## Candidates for a target Debye temperature among crystals of space group Amm2

This section searches 15 crystals of space group Amm2 for one with a Debye temperature of 471.0 K to within 20.0 K, calculating the Debye temperature of each candidate in turn with MACE-MPA-0 in MACE 0.3.16.

The candidates and their mean nearest-neighbour distance, taken from earlier calculations:

```
candidate	mean nearest-neighbour distance (Å)
Th2Al5Pt	2.79
Ga2In2Sb3As	2.66
Ta2NbCN2	2.11
Ti5NiSi2B	2.40
La3Rh3Sn2Sb	2.92
Al3CoRhRu	2.53
Co3Pd2PtSi3	2.34
SrSc4PbO8	2.16
Ge3SnPb3C	2.52
Al2GaBP3N	1.99
LaTaCoAu	2.64
In2Ag8AuSb	2.93
Ca3Ti2SnO9	1.99
GaIn3Sb2P2	2.60
Ti4Cr4CN7	2.03
```

Earlier results for crystals of space group Amm2 show that those with a larger mean nearest-neighbour distance mostly have a lower Debye temperature. This guides the choice of candidates.

The first candidate is In2Ag8AuSb. Its Debye temperature comes out as 157.0 K. Too low. Moving to a smaller mean nearest-neighbour distance, Co3Pd2PtSi3 (2.34 Å) is calculated next and gives 386.0 K. A straight line through the last two results puts the target at a mean nearest-neighbour distance of about 2.12 Å. Of the remaining candidates, Ta2NbCN2 comes nearest (2.11 Å). It gives 414.2 K. This is too low, so a crystal with a smaller mean nearest-neighbour distance is next: Al2GaBP3N, with a mean nearest-neighbour distance of 1.99 Å. It gives 476.3 K. This is within the tolerance of the target, so this crystal is the one sought.